The question here is which of 12 crystals of space group Amm2 that contain oxygen has an effective electron mass of 1.4 mₑ, within 0.1 mₑ, where the effective electron mass is calculated with PBEsol in VASP one candidate at a time.

For each candidate, the band gap is known from earlier work, and the table below summarises it.

| candidate | band gap (eV) |
|---|---|
| TaBiSb2O10 | 0.9 |
| TaPb2BiO6 | 1.5 |
| SrZr3Pb2O9 | 3.1 |
| KHf2AsO6 | 3.3 |
| BaZr3Pb2O9 | 3.2 |
| ZnSnO3 | 0.3 |
| CaZr3Pb2O9 | 3.1 |
| KScZr2O6 | 3.4 |
| Na3Ta2NbB2O12 | 2.4 |
| TaNb2VO10 | 1.8 |
| ZrHfSi2O8 | 2.8 |
| Li8ZrSnO8 | 3.2 |

Earlier results for crystals of space group Amm2 that contain oxygen show that those with a larger band gap mostly have a larger effective electron mass, and this guides which candidate to try next. The search begins with BaZr3Pb2O9, at 0.8 mₑ. Below target. A candidate with a larger band gap is taken: KScZr2O6, band gap = 3.4 eV, giving 1.5 mₑ. This crystal meets the tolerance, and the search closes after two runs.